Which of these 8 crystals that contain selenium comes to a band gap of 0.20 eV, within 0.02 eV? Each is calculated in turn with PBE+D3(BJ) using Quantum ESPRESSO. For each candidate, the formation energy is already known from previous calculations:

| candidate | structure | formation energy (eV/atom) |
|---|---|---|
| Ga2TeSe2 | R-3m | −0.356 |
| Bi2TeSeS | R3m | −0.387 |
| Bi5SbTe5Se | P3m1 | −0.203 |
| GaAuSeS | P-6m2 | −0.104 |
| GaInSe2 | P-3m1 | −0.488 |
| Bi4Se3O3 | C2 | −0.656 |
| In6TeSe4S | Cm | −0.457 |
| CuSe | zinc blende | −0.049 |

Within crystals that contain selenium, earlier results link a higher formation energy to a smaller band gap in most cases. This points the search to the next candidate.

We begin with GaAuSeS. Its band gap comes out as 0.00 eV.

To raise the result, we choose Bi5SbTe5Se, whose formation energy of −0.203 eV/atom is lower. The calculation gives 0.00 eV.

Since the value falls short of the target, Bi2TeSeS follows, with a lower formation energy of −0.387 eV/atom. It yields 0.21 eV.

Its value matches the target of 0.20 eV within the tolerance, so this is the crystal the search looked for.